For Mg2AsI (R3m), the biaxial strain in the (0001) plane is varied until the density is within 0.010 g/cm³ of 3.323 g/cm³. All runs use PBE+D3(BJ) in Quantum ESPRESSO 7.5. No runs are provided outside the set -3, -1.5, 0, +1.5 and +3 %.

Run 1: 0 %, result 3.386 g/cm³. The current value is too high. Since stretching a crystal usually lowers its density, the next setting is +1.5 %, which gives 3.317 g/cm³. With 3.317 g/cm³ at +1.5 %, the target of 3.323 g/cm³ is met after two runs.